### A screen of crystals of four elements for a chosen bulk modulus

Which of 15 crystals of four elements has a bulk modulus of 198 GPa, within 7 GPa? The bulk modulus is calculated for one candidate at a time with MACE-MPA-0 in MACE.

Previous calculations have determined the volume per atom of each candidate. These values are collected in the table below.

```
candidate            volume per atom (Å³)
Ba2FeSnO6 (P4/mmm)                  13.90
SrCaSn2O6 (Fm-3m)                   13.67
BaSr2Hf3O9 (P4/mmm)                 14.42
Al3Ga2As3P2 (R3m)                   22.36
Ti2TaNbO8 (Immm)                    11.49
K2TaVO6 (Fm-3m)                     12.25
CaNb2PbO6 (P4/mmm)                  13.48
MgCdCuO3 (P3m1)                     13.48
Cr3Fe3Ni2N2 (P-4m2)                 10.57
SrAg4PbO4 (C2)                      18.98
ScTi4AlN2 (P-6m2)                   14.18
TaNbAl2O8 (C2/m)                    10.66
ZrSn3Se2S6 (Cm)                     25.15
ZnAg2SnO4 (C2/m)                    14.21
Eu2Rh4Si3As (Amm2)                  17.79
```

Previous results for crystals of four elements point to a common trend, in which candidates with a larger volume per atom mostly have a lower bulk modulus. This trend is used to pick the next candidate.

1. Starting with SrAg4PbO4, the calculated bulk modulus is 35 GPa.
2. The result is below the target. The search therefore moves to a crystal with a smaller volume per atom, TaNbAl2O8 (10.66 Å³), which gives 199 GPa.

That meets the target of 198 GPa within the tolerance, and the search stops after two runs.